The runs below search 11 films with (11-20) faces that contain arsenic for one with an electron affinity of 5.1 eV, within 0.1 eV. Candidates are taken in turn, and each is calculated with LDA in GPAW. The geometries come from an earlier relaxation with PBEsol and were kept as they were for the present calculations. Values of the band gap for all candidates, taken from earlier calculations, appear in the following table.

```
candidate         crystal structure                    film  band gap (eV)
Ga2AsN(11-20)                  P3m1                   3.6 Å            2.0
AlGaAsN(11-20)                  R3m                   5.3 Å            0.5
Hg2AsI(11-20)                   R3m                   4.5 Å            2.0
AlGaSbAs(11-20)                   –  8 Å, Sb at the surface            0.4
Al2GaAs3(11-20)                P3m1                   6.0 Å            0.2
AlGaInAs3(11-20)               P3m1                   8.2 Å            1.0
Al2SbAs(11-20)                 P3m1                   8.4 Å            1.3
CdGeAsP(11-20)                  R3m                   8.2 Å            0.4
In2AsP(11-20)                   R3m                   8.5 Å            1.0
Ga2AsP(11-20)                   R3m                   3.9 Å            1.6
Al2InAsP2(11-20)               P3m1                   8.0 Å            1.3
```

Since earlier results for films with (11-20) faces that contain arsenic show that those with a larger band gap mostly have a smaller electron affinity, the band gap served as a guide in choosing the next candidate.

A first calculation, for Ga2AsP(11-20), returns 4.0 eV. That result is too low, so the next candidate is a crystal with a smaller band gap: Al2GaAs3(11-20), whose band gap is 0.2 eV. It gives 5.1 eV. That result matches the target of 5.1 eV, so this crystal is the one that was sought.